This section describes a search for the biaxial strain in the (111) plane that brings the mean nearest-neighbour distance of IrO2 (Pa-3) to 1.994 Å, within a tolerance of 0.001 Å. All runs used PBEsol in the unnamed plane-wave code. Only the settings -1, 0, +1 and +2 % are accessible in these calculations.

We started at 0 %, which gives 1.990 Å. At this point the value is too low. It is known that stretching a crystal usually moves its atoms apart. Following this, we chose +1 %, which gives 1.992 Å. The linear estimate based on the last two runs is about +2.0 %. At +2 %, the nearest setting available, the result is 1.994 Å. This is within the tolerance, so the search is complete.